Among 17 crystals of three elements, we look for a heat capacity at 300 K of 23.9 J/(K·mol of atoms), to within 0.3 J/(K·mol of atoms), running PET-OMAD-S in UPET 0.3.1 for one candidate after another.

Earlier calculations give the volume per atom of each candidate:

| candidate | structure | volume per atom (Å³) |
|---|---|---|
| GaInN2 | Cm | 13.3 |
| Al4PN3 | P-43m | 12.7 |
| Zn2BeSe3 | I-4m2 | 20.5 |
| GaInF6 | R-3 | 13.4 |
| GaIn3As4 | P-43m | 26.8 |
| LaOs2Si2 | I4/mmm | 17.6 |
| MgHgS2 | P-4m2 | 23.8 |
| ZnCdTe2 | P-4m2 | 31.0 |
| MgHf2B6 | R-3m | 9.7 |
| Zn4Se3O | P-43m | 19.3 |
| LiIn2Ir | Heusler | 16.7 |
| FeAsS | P2_1/c | 13.9 |
| Mg3TiB8 | P6/mmm | 9.2 |
| GaAgO2 | R-3m | 11.9 |
| Mg4Ag3Au | Im-3m | 17.5 |
| GaAlP2 | R3m | 20.3 |
| BiPO4 | I4_1/a | 11.7 |

The choice is guided by earlier results for crystals of three elements: where the volume per atom is larger, the heat capacity at 300 K is mostly higher too.

Starting with MgHgS2 gives 22.8 J/(K·mol of atoms). That is too low, so a crystal with a larger volume per atom is next: GaIn3As4, whose volume per atom is 26.8 Å³. It gives 23.8 J/(K·mol of atoms). The search ends here, after two runs: this crystal meets the target, 23.9 J/(K·mol of atoms).